For Hf3TiO8 (P2/m), the pressure giving a density of 8.21 g/cm³ within 0.01 g/cm³ is sought through PBE calculations in GPAW 26.7.0. We considered exclusively the values 0, 1.5, 3 and 6 GPa.

At 1.5 GPa, the initial calculation yields 8.04 g/cm³. At this stage the result is too low. It is known that pressure raises the density. The search therefore moves to 6 GPa, which yields 8.20 g/cm³. Since this matches the target of 8.21 g/cm³ within the tolerance, no further runs are needed.